We are looking for a crystal with a mean nearest-neighbour distance of 2.15 Å, within 0.02 Å, among 10 crystals of space group P4/mmm. The mean nearest-neighbour distance of each candidate is calculated with AM05 in VASP, one by one. Here is the known mean atomic mass for each candidate:

```json
[
  {"candidate": "ScTa", "mean atomic mass (u)": 112.95},
  {"candidate": "Ca2ZrSnO6", "mean atomic mass (u)": 38.61},
  {"candidate": "Ba2SnPbO6", "mean atomic mass (u)": 69.66},
  {"candidate": "LuYAl2O6", "mean atomic mass (u)": 41.38},
  {"candidate": "TaNbRu2", "mean atomic mass (u)": 119.00},
  {"candidate": "Ba2NbSnO6", "mean atomic mass (u)": 58.23},
  {"candidate": "ScGaN2", "mean atomic mass (u)": 35.67},
  {"candidate": "HfTaC2", "mean atomic mass (u)": 95.87},
  {"candidate": "SrCaHf2O6", "mean atomic mass (u)": 58.07},
  {"candidate": "SrHf2PbO6", "mean atomic mass (u)": 74.78}
]
```

Past results for crystals of space group P4/mmm point the way, since a higher mean atomic mass in these crystals has mostly come with a larger mean nearest-neighbour distance.

The search begins with TaNbRu2, giving 2.69 Å. The value lies above the target. A crystal with a lower mean atomic mass should help, so SrCaHf2O6 (58.07 u) is next, giving 2.21 Å. The result is above the target, so we turn to a crystal with a lower mean atomic mass, namely LuYAl2O6 (41.38 u), which gives 1.98 Å. Here the search runs out of options. The results and the rule behind the search agree that the mean atomic mass should lie between 41.38 u and 58.07 u, and no candidate we have not yet tried comes within those bounds. For comparison, SrCaHf2O6 got closest, at 2.21 Å.